This search goes through 10 indium-doped crystals that contain nitrogen, calculating one change in volume per atom at a time with r2SCAN in VASP, until one comes within 0.20 % of -2.86 %.

For each candidate we already have the distance to the site's neighbours from previous calculations:

```
candidate   crystal structure                      defect  mean distance to neighbours (Å)
Ge3Sn3N8                 R-3m  In-doped, cell of 28 atoms                           2.1027
Si2Ge3SnN8                 Pm  In-doped, cell of 28 atoms                           2.0279
GeSnN2                   Ima2  In-doped, cell of 32 atoms                           2.3076
CuBC4N4                 P-43m  In-doped, cell of 40 atoms                           2.0686
SiGe5N8                   I-4  In-doped, cell of 28 atoms                           2.0875
NaSnN                  P6_3mc  In-doped, cell of 24 atoms                           2.1900
Hf3Si3N8                   C2  In-doped, cell of 28 atoms                           2.2139
NbN                 NiAs type  In-doped, cell of 36 atoms                           2.3164
Ti2AlN               P6_3/mmc  In-doped, cell of 32 atoms                           2.9333
Ba3LiN               P6_3/mmc  In-doped, cell of 30 atoms                           4.1007
```

Earlier results for indium-doped crystals that contain nitrogen show that those with a larger distance to the site's neighbours mostly have a smaller change in volume per atom. We use this to guide the choice of the next candidate.

A first calculation for In-doped NaSnN gives 0.83 %. Too high. The next choice is In-doped Ti2AlN, with a larger distance to the site's neighbours of 2.9333 Å, and it yields 1.18 %. The result for In-doped Ti2AlN went the wrong way, despite the rule of thumb. The distance to the site's neighbours alone does not settle the question, so we keep searching. Since the result is above the target, we look for a larger distance to the site's neighbours. In-doped Ba3LiN, at 4.1007 Å, gives -2.76 %. Since this is close enough to -2.86 %, we have found the crystal and stop here after three runs.